Calculations with SevenNet-0 in SevenNet were run for SmTi2AlN (P4/mmm) to find the pressure giving a volume per atom of 16.948 Å³, within 0.030 Å³. Calculations were possible only at 0, 1.5, 3 and 4.5 GPa, so the search was restricted to these settings.

The search began with a run at 0 GPa and a result of 17.378 Å³. So far the value had been too high. It is established that pressure lowers the volume per atom, so 1.5 GPa was chosen for the next run, and it gave 17.155 Å³. A linear estimate from the last two runs put the target at about 2.9 GPa, so we ran at 3 GPa, the closest setting available. It gave 16.941 Å³. The value fell within the tolerance around the target of 16.948 Å³, which ended the search.